Among 14 crystals that contain magnesium, we looked for a crystal whose formation energy came to −1.46 eV/atom, to within 0.09 eV/atom, running PBEsol in Quantum ESPRESSO 7.5 for one candidate at a time. Earlier calculations had already given us the volume per atom of all the candidates. They are listed here.

```json
[
  {"candidate": "Cs2MgZnF6 (Fm-3m)", "volume per atom (Å³)": 14.7},
  {"candidate": "MgZnCd2Hg2O6 (Cm)", "volume per atom (Å³)": 15.0},
  {"candidate": "MgZnCd2O4 (P3m1)", "volume per atom (Å³)": 14.0},
  {"candidate": "MgVO2 (C2/m)", "volume per atom (Å³)": 9.3},
  {"candidate": "MgZn4Se5 (R3m)", "volume per atom (Å³)": 23.0},
  {"candidate": "MgCd2S3 (Imm2)", "volume per atom (Å³)": 24.0},
  {"candidate": "Mg2GeO4 (I-42d)", "volume per atom (Å³)": 12.1},
  {"candidate": "Mg2SeS (P-4m2)", "volume per atom (Å³)": 24.3},
  {"candidate": "MgCdGe2P4 (I-4)", "volume per atom (Å³)": 22.0},
  {"candidate": "Mg2PtPb (P6_3/mmc)", "volume per atom (Å³)": 20.3},
  {"candidate": "K2Mg2SbP (Imma)", "volume per atom (Å³)": 27.9},
  {"candidate": "MgSiN2 (Pna2_1)", "volume per atom (Å³)": 10.7},
  {"candidate": "Mg2SiGeO6 (Cc)", "volume per atom (Å³)": 11.4},
  {"candidate": "MgAlAg2 (Heusler)", "volume per atom (Å³)": 16.6}
]
```

The choice was guided by earlier results for crystals that contain magnesium, where those with a larger volume per atom mostly also had a higher formation energy.

The first candidate was Mg2SiGeO6, and its formation energy came out as −2.55 eV/atom. That was too low, so the next crystal had a larger volume per atom. It was Mg2PtPb, with 20.3 Å³, and it gave −0.38 eV/atom. We drew a straight line through the last two points, which hit the target at a volume per atom of about 15.9 Å³. The closest remaining candidate was MgAlAg2 (16.6 Å³), and it came out at −0.21 eV/atom. For MgAlAg2 the value went the wrong way, which showed that volume per atom did not tell the whole story. The search continued. Since the result was above the target, we moved to a smaller volume per atom and took Mg2GeO4 (12.1 Å³), which gave −2.35 eV/atom. Joining the last two results with a straight line, we put the target at a volume per atom of roughly 14.0 Å³. We took MgZnCd2O4, the closest one left at 14.0 Å³, and got −1.49 eV/atom. So this was the crystal we had been looking for.